Here we search for the biaxial strain in the (001) plane that brings the Fermi velocity of MnNi2Pt (Pmm2) to 2.321 ×10⁵ m/s, to within 0.003 ×10⁵ m/s. Each trial is a calculation with PBEsol in VASP. Only -2, -1, 0, +1 and +2 % are available as settings for the runs, and any answer must be chosen from among them.

To get started, we calculate at -2 % and obtain 2.312 ×10⁵ m/s. Since the first run sat at the edge of the available settings and its value was too low, all remaining candidates lie on one side. Of these, 0 % comes next, and it gives 2.358 ×10⁵ m/s. The target now lies between the results at -2 % and 0 %, so the next run is at -1 %, which lies between them. It gives 2.320 ×10⁵ m/s. This is close enough to 2.321 ×10⁵ m/s to count as a match, so no further runs are needed. In total we made three runs.